The question considered here is at which biaxial strain in the (001) plane the density of TaNb5N6 (C2/m) reaches 9.860 g/cm³, to within 0.020 g/cm³. It is answered by calculations with PBEsol in VASP. Calculations can be performed only at the following settings: -2, -1, 0, +1 and +2 %.

The search begins at +2 %, where the value obtained is 9.366 g/cm³. The value obtained so far is too low. Since stretching a crystal usually lowers its density, the next run is made at 0 %, which gives 9.595 g/cm³.

A straight line through the last two runs reaches the target at about −2.3 %. The nearest available setting is −2 %, which gives 9.849 g/cm³. It agrees with the target of 9.860 g/cm³ within the tolerance, which concludes the search.